The biaxial strain in the (0001) plane is sought at which ZrHfSe4 (R-3m) has a strain normal to the plane of 1.5 %, within 0.3 %, using calculations with PBEsol in VASP 6.6.1. Calculations are available only at -3, -1.5, +1.5 and +3 %.

The first run, at -3 %, gives 4.7 %.

Since a crystal that is stretched in a plane usually gets thinner across it and the present value is too high, +1.5 % is the natural next setting. It yields -0.9 %.

By a linear estimate from the last two runs, the target lies at about -0.4 %. The nearest setting, -1.5 %, yields 1.4 %.

With this value inside the tolerance, no further runs are needed.